**Which of the crystals that contain zirconium has the wanted Fermi velocity**

The task is to find, among 11 crystals that contain zirconium, a crystal with a Fermi velocity of 3.4 ×10⁵ m/s, to within 0.2 ×10⁵ m/s. Each candidate is calculated separately with PBE in CP2K 2026.2. Earlier calculations give the volume per atom for every candidate. These values are collected in the following table.

```
candidate           volume per atom (Å³)
ZrTaAl2 (P4/mmm)                   18.02
ZrZn3 (Cu3Au type)                 16.91
ZrTaB2 (P4/mmm)                    13.20
ZrMoSnC (Pmm2)                     19.76
MgZr3 (Cu3Au type)                 22.79
ZrS (P4/nmm)                       17.87
Zr2Ag (I4/mmm)                     21.62
ZrHfCN (R3m)                       12.26
ZrVC2 (P4/mmm)                     11.22
ZrPt (Cmcm)                        19.31
ZrRuSi2 (P4/mmm)                   15.30
```

Earlier results for crystals that contain zirconium show that those with a larger volume per atom mostly have a lower Fermi velocity. This guides the choice of the next candidate.

1. Starting with ZrMoSnC, we get 2.8 ×10⁵ m/s.
2. The result falls short of the target. We pick a crystal with a smaller volume per atom, ZrTaAl2 at 18.02 Å³, and obtain 5.4 ×10⁵ m/s.
3. A straight line through the last two results puts the target at a volume per atom of about 19.36 Å³. Of those left, ZrPt comes nearest (19.31 Å³), and it gives 4.3 ×10⁵ m/s.

This search ends after three runs with no match for the target of 3.4 ×10⁵ m/s. By the search rule, the volume per atom of the wanted crystal should lie between 19.31 Å³ and 19.76 Å³. No candidate left on the list has a volume per atom there. The best result so far was that of ZrMoSnC, at 2.8 ×10⁵ m/s.